Tuning the density of TaNbO5 (P2_1/m) by biaxial strain in the (001) plane

Task: find the biaxial strain in the (001) plane at which the density of TaNbO5 (P2_1/m) reaches 5.790 g/cm³, within 0.008 g/cm³. Calculations with PBE in VASP. Runs are available only at -0.8, 0, +0.8 and +1.6 %.

Initial setting 0 %, result 5.905 g/cm³.

The result is too high, and stretching a crystal usually lowers its density. That points to +1.6 %, which was run next and gives 5.794 g/cm³.

The result is close enough to 5.790 g/cm³. Search ends.